## Biaxial strain in the (100) plane as a control parameter for the minimum direct gap of GaIn3P4 (Cm)

The aim here is to find the biaxial strain in the (100) plane at which the minimum direct gap of GaIn3P4 (Cm) equals 0.427 eV to within 0.005 eV. The calculations use PBE as implemented in VASP. Calculations are available only at -1, -0.5, 0, +0.5 and +1 %.

The search starts at 0 %, where the result is 0.486 eV. This is too high, and a single run does not show which direction lowers it, so a second run is made at -0.5 %. It gives 0.510 eV. A linear estimate from the last two runs places the target near +1.23 %. The closest setting that can be used is +1 %, and it yields 0.428 eV. The result is close enough to 0.427 eV to lie within the tolerance, so the search stops here.